The aim is to find the strain along [001] under uniaxial stress at which the minimum direct gap of Ag2GeO2 (C2/c) comes to 1.482 eV, within 0.009 eV. Calculations with PBE in CP2K are used for this. The crystal structures had been relaxed beforehand with a different method, PBEsol. Runs can be carried out at the following settings only: 0, +1, +2 and +3 %.

The initial run at 0 % gives a value of 1.429 eV. Since the first run was made at an extreme setting and returned a value that was too low, the search can continue in one direction only. The next run used +1 % and gave 1.487 eV. This value meets the tolerance, and no further runs are needed. Interpolating between the runs gives about +0.91 % for a value of exactly 1.482 eV.